The task is to set the biaxial strain in the (0001) plane so that the volume per atom of InGaZnO4 (R3m) is 11.556 Å³, give or take 0.020 Å³. We use PBEsol calculations in VASP. Only the following settings are possible for the runs: -1.2, 0, +1.2 and +2.4 %.

The first run is at 0 %. It gives 11.710 Å³.

The result was too high, so the setting had to change. From physics, stretching a crystal usually gives it more volume. This points to −1.2 %, which gave 11.563 Å³.

This is within the tolerance of the target, so the search ends.